### Tuning the density of MoSnSeS3 (P3m1) by pressure

At what pressure would the density of MoSnSeS3 (P3m1) reach 5.103 g/cm³, within 0.030 g/cm³? Calculations with rVV10 in the unnamed plane-wave code were used to find out. Only a fixed set of settings was available for the simulations: 0, 1.5, 3 and 6 GPa.

Starting at 0 GPa, the calculation returned 4.904 g/cm³.

With the current value too low, the search drew on a basic fact: pressure raises the density. Following it, the next run was made at 3 GPa and gave 5.235 g/cm³.

A straight line through the last two runs reached the target at about 1.8 GPa. The nearest available setting was 1.5 GPa, which gave 5.088 g/cm³.

That was close enough to 5.103 g/cm³, and the search ended after three runs.